### Picking one of the crystals of space group R3 by its band gap

We search 11 crystals of space group R3 for one with a band gap of 3.6 eV, give or take 0.1 eV, running PW91 in GPAW for one candidate at a time. We take structures that were relaxed beforehand with PBE, not with the method of these calculations.

Each candidate comes with a known mean atomic mass, as follows:

```
candidate   mean atomic mass (u)
Al3GaO6                       25
Li2TaPO6                      32
NaLiNb2O6                     31
Li2TaOsO6                     48
AlGaO3                        29
V3GaO6                        32
Li2TaSbO6                     41
AlGaIn2Se6                    80
TiGa3O6                       35
AlFeBi2O6                     60
HfAg2WS6                      77
```

The choice follows a trend from earlier results: in crystals of space group R3, the mean atomic mass and band gap mostly move in opposite directions, so a higher mean atomic mass points to a smaller band gap.

First candidate: AlFeBi2O6. Its band gap comes out at 0.9 eV.

Since the value is too low, we try NaLiNb2O6, which has a lower mean atomic mass (31 u). Result: 3.2 eV.

A straight line through the last two results puts the target at a mean atomic mass of about 26 u. Of the candidates left, Al3GaO6 comes nearest (25 u) and gives 4.6 eV.

Linear estimate: a mean atomic mass of about 29 u. Nearest remaining candidate: AlGaO3 (29 u). Result: 3.6 eV.

This is the crystal we want, and the search ends.